To establish the pressure that gives In5Sb2As2P (R3m) a volume per atom of 30.5 Å³ (tolerance 0.1 Å³), a series of PBE+D3(BJ) calculations was performed with CP2K. Runs are available at 0, 0.5, 1 and 2 GPa and at no other settings.

The first calculation, at 0 GPa, gave 30.8 Å³. The next setting, 0.5 GPa, was selected on physical grounds: the value so far was too high, and pressure lowers the volume per atom. This run gave 30.5 Å³. With this value inside the tolerance, the search was concluded.